The goal is a longitudinal speed of sound of 3.6 km/s, with a tolerance of 0.1 km/s, among 14 crystals of space group P3m1 that contain sulfur. We work through them one by one with PET-MAD-S 1.6 calculations in UPET 0.3.1.

The mean atomic mass of every candidate is known in advance, so here it is.

```
candidate   mean atomic mass (u)
Mg6Se5S                       48
MgHgS2                        72
Zn6BeHgS8                     54
Hg3TeSeS                     140
Zn2HgTe2S                    103
Cd6TeSe3S2                    92
Zn8Se3S5                      58
MgHg7Se2S6                   111
Zn2Be2SeS3                    40
Cd6SeS5                       76
MgZn2SeS2                     50
MgZnPbS3                      66
BeHgS2                        68
Pb2SeS                       131
```

So for crystals of space group P3m1 that contain sulfur, the earlier results suggest a rule: when the mean atomic mass is higher, the longitudinal speed of sound is mostly lower. We use that to pick candidates.

Let's begin with MgZn2SeS2. Its longitudinal speed of sound is 5.1 km/s.

Too high. We go to a higher mean atomic mass and take Cd6TeSe3S2, whose mean atomic mass is 92 u. That gives 3.6 km/s.

So this crystal is the match, and the search ends after two runs.